The question is this. At what thickness of a film with (110) faces does the mean nearest-neighbour distance of MgCuSn (half-Heusler) reach 2.6028 Å, within 0.0020 Å? We answer it with PET-OMAD-S calculations in UPET 0.3.1. The available settings are 4.4, 6.5, 8.7 and 10.9 Å. No others can be run.

At 4.4 Å, the starting point, the value is 2.5821 Å. Starting at an extreme setting gave a value that was too low. Only one direction is now open. The next run uses 8.7 Å and returns 2.6075 Å. The target is now bracketed by 4.4 Å and 8.7 Å. In between lies 6.5 Å. There the value is 2.6017 Å. The target is met, so the search finishes.